We look for the biaxial strain in the (001) plane at which Ti2N (I4_1/amd) has a volume per atom of 12.557 Å³ (to within 0.050 Å³), using PBEsol in the unnamed code. Runs can be performed at -3, -1.5, 0, +1.5 and +3 %, but not at any intermediate setting.

The first calculation, at 0 %, yields 12.328 Å³.
The value we have is too low, and stretching a crystal usually gives it more volume. This places the next run at +3 %, which returns 12.835 Å³.
A straight line through the last two runs reaches the target at about +1.4 %. The nearest available setting, +1.5 %, gives 12.585 Å³.
That result meets the target of 12.557 Å³ within the tolerance, and we stop after three runs.